### Finding a target minimum direct gap for Al2SbAs (P3m1) by varying the biaxial strain in the (0001) plane

Here we search for the biaxial strain in the (0001) plane that gives Al2SbAs (P3m1) a minimum direct gap of 0.39 eV, with a tolerance of 0.01 eV, by running PBEsol calculations in GPAW. Runs are available at -3, -2, -1 and 0 % and at no other settings.

A first calculation at 0 % yields 0.33 eV. The value from the first run, made at the end of the range, is too low. The remaining settings all lie on one side, so -1 % comes next. It yields 0.39 eV. That is within the tolerance, and no further runs are needed.